The goal is a volume per atom of 11.075 Å³ for GeSnO4 (Cmmm), within 0.030 Å³, by adjusting the biaxial strain in the (001) plane. The runs below were done with PBEsol+D3(BJ) in SIESTA. The set of settings is fixed at -2, -1, 0, +1 and +2 %, and runs outside that set are not possible.

Starting at −2 %, the calculation gives 10.677 Å³.

Here it helps to recall that stretching a crystal usually gives it more volume. The value is currently too low, so the next run uses 0 % and gives 10.945 Å³.

Fitting a straight line to the last two runs gives roughly +1.0 %. Taking the nearest available setting, +1 %, the result is 11.093 Å³.

That falls within the tolerance around the target, which ends the search.